The pressure is sought at which TaMo7 (C2/m) has a mean nearest-neighbour distance of 2.733 Å, with a tolerance of 0.002 Å. Calculations with r2SCAN in GPAW 26.7.0 decide the question. Only the settings 0, 4, 8 and 16 GPa can be computed.

The first run, at 16 GPa, gives 2.684 Å. The setting 8 GPa is chosen next, since the value so far is too low and pressure usually brings the atoms closer together. The calculation at 8 GPa gives 2.706 Å.

The linear estimate based on the last two runs is −1.8 GPa. At 0 GPa, the nearest setting available, the result is 2.732 Å. The deviation from 2.733 Å is within the tolerance. The search is complete after three runs.